## Matching a required minimum direct gap across crystals that contain tin

To determine which of 10 crystals that contain tin has a minimum direct gap of 0.482 eV (tolerance 0.050 eV), successive LDA calculations were performed in GPAW 26.7.0, one candidate at a time. All calculations were carried out on structures relaxed beforehand with r2SCAN+D3(BJ). The candidates and their known mean atomic masses are listed in the table below.

| candidate | structure | mean atomic mass (u) |
|---|---|---|
| HgSnSe2 | R3m | 119 |
| SnSeS | P2/m | 77 |
| PtSn2Se5S | Cm | 95 |
| ZnSn5O6 | Pm | 63 |
| Ti2Sn3Se5S5 | Cm | 67 |
| Sn2Se3S | Cm | 84 |
| MgSnO3 | P4mm | 38 |
| SnO | Pmn2_1 | 67 |
| Pt2SnSe3S3 | P3m1 | 94 |
| HfSn4Se10 | P-3m1 | 96 |

In previous work on crystals that contain tin, crystals with a higher mean atomic mass were found for the most part to have a smaller minimum direct gap. This observation informed the order in which candidates were examined.

1. For the first candidate, SnO, the calculation gave 2.033 eV.
2. With the result above the target, the search moved to HgSnSe2, whose mean atomic mass is higher at 119 u, and obtained 0.463 eV.

This crystal thus satisfies the target of 0.482 eV and concludes the search.